Searching films with (110) faces for a target ionisation energy

Which of 15 films with (110) faces has an ionisation energy of 5.17 eV, within 0.10 eV? We compute the ionisation energy one candidate at a time with PBEsol in VASP.

Earlier calculations give the band gap of each candidate:

| candidate | crystal structure | film | band gap (eV) |
|---|---|---|---|
| CsKMnH6(110) | F-43m | 12.0 Å | 1.9 |
| ScAlN2(110) | P4/mmm | 10.7 Å | 1.2 |
| Pb2SeS(110) | P2/m | 11.0 Å | 0.7 |
| Ga2SeS(110) | Pmn2_1 | 10.4 Å | 1.4 |
| Li3Cu2I5(110) | – | 10 Å, Cu at the surface | 1.5 |
| YScInN3(110) | I4mm | 4.7 Å | 0.6 |
| AlGa2N3(110) | – | 10 Å, Al at the surface | 1.8 |
| Cs2PdF6(110) | Fm-3m | 12.6 Å | 2.0 |
| ZnSe(110) | zinc blende | 8.1 Å | 1.9 |
| Na2BrCl(110) | P4/mmm | 5.8 Å | 4.7 |
| CsCl(110) | rock salt | 7.3 Å | 4.0 |
| Cs2TiBr2Cl4(110) | Imm2 | 12.0 Å | 1.8 |
| Mg2CdO3(110) | I4/mmm | 8.9 Å | 1.4 |
| Sc3InN4(110) | P4/mmm | 6.8 Å | 1.2 |
| TlBr(110) | rock salt | 18.6 Å | 2.1 |

Following earlier results for films with (110) faces, in which a larger band gap mostly came with a higher ionisation energy, the choice is made accordingly.

The first candidate is Na2BrCl(110), with an ionisation energy of 6.69 eV.

Too high. Next is CsCl(110), with the smaller band gap of 4.0 eV, giving 5.35 eV.

Above the target, hence TlBr(110) next, whose band gap of 2.1 eV is smaller. Result: 5.22 eV.

That matches 5.17 eV within tolerance, and this crystal is the one looked for, found after three runs.